We search 10 films that contain indium for an electron affinity of 6.15 eV, allowing 0.05 eV either way. One candidate at a time, the electron affinity is calculated with r2SCAN+rVV10 in the unnamed code. Before these calculations, all structures were relaxed with r2SCAN.

The table below gives the band gap for each candidate, taken from earlier calculations.

<table>
<tr><th>candidate</th><th>crystal structure</th><th>film</th><th>band gap (eV)</th></tr>
<tr><td>In3P2N(11-20)</td><td>P3m1</td><td>7.9 Å</td><td>0.9</td></tr>
<tr><td>GaInAg2Se4(100)</td><td>I-4</td><td>15.0 Å</td><td>0.7</td></tr>
<tr><td>GaIn3P4(010)</td><td>Cm</td><td>6.1 Å</td><td>0.8</td></tr>
<tr><td>Ga2In3As5(11-20)</td><td>R3m</td><td>8.4 Å</td><td>1.3</td></tr>
<tr><td>AlInP2(11-20)</td><td>R3m</td><td>8.0 Å</td><td>1.7</td></tr>
<tr><td>AlGa2InSb4(11-20)</td><td>R3m</td><td>6.6 Å</td><td>0.3</td></tr>
<tr><td>CrIn2TeO8(010)</td><td>Cmmm</td><td>3.4 Å</td><td>0.3</td></tr>
<tr><td>Al2GaIn2As5(11-20)</td><td>R3m</td><td>8.3 Å</td><td>1.5</td></tr>
<tr><td>In5Sb2AsP2(11-20)</td><td>R3m</td><td>8.7 Å</td><td>1.2</td></tr>
<tr><td>Al2In3As5(11-20)</td><td>R3m</td><td>4.2 Å</td><td>2.0</td></tr>
</table>

We can use what earlier results tell us about films that contain indium. In these, the ones with a larger band gap mostly have a smaller electron affinity, and this steers the search. First up is Al2In3As5(11-20). Its electron affinity is 3.56 eV. Too low. The next candidate should have a smaller band gap, so we pick CrIn2TeO8(010), with 0.3 eV, and get 6.12 eV. This crystal matches the target of 6.15 eV, so the search ends after two runs.